Target: mean nearest-neighbour distance of CdHgSeS (Ima2) equal to 2.5710 Å within 0.0007 Å, varying biaxial strain in the (001) plane. Method PET-OMAD-S, code UPET. Only 0, +1, +2 and +3 % can be run, and nothing in between.

First run, at 0 %: 2.5619 Å. The last value is too low, and stretching a crystal usually moves its atoms apart. The next setting is therefore +1 %, with a result of 2.5664 Å. Fitting a line through the last two results puts the target near +2.0 %. I ran the nearest setting, +2 %: 2.5709 Å. This meets the target within the tolerance. Total: three runs.